Calculations with CP2K 2026.2 at the PBE+D4 level were carried out candidate by candidate to find which of 9 crystals of space group R3m that contain phosphorus has a maximum zone-centre phonon frequency without LO shift of 736.43 cm⁻¹ within 5.00 cm⁻¹. The volume per atom of each candidate is known from earlier calculations and is listed in the following table.

```
candidate  volume per atom (Å³)
AlTlP2                   23.644
GaBP2                    15.605
Hg2PBr                   30.063
TlAuP2                   23.970
GaTlP2                   23.767
InTlP2                   26.751
In5As4P                  28.160
AlGaSbP                  24.247
Al2AsP                   21.499
```

Earlier results for crystals of space group R3m that contain phosphorus show that those with a larger volume per atom mostly have a lower maximum zone-centre phonon frequency without LO shift. This guides the choice among the candidates.

Calculated first, AlTlP2 has a maximum zone-centre phonon frequency without LO shift of 418.79 cm⁻¹. With the result below the target, we turned to GaBP2, whose volume per atom of 15.605 Å³ is smaller, and found 733.29 cm⁻¹. The search therefore ends with this crystal, which is the one that was sought.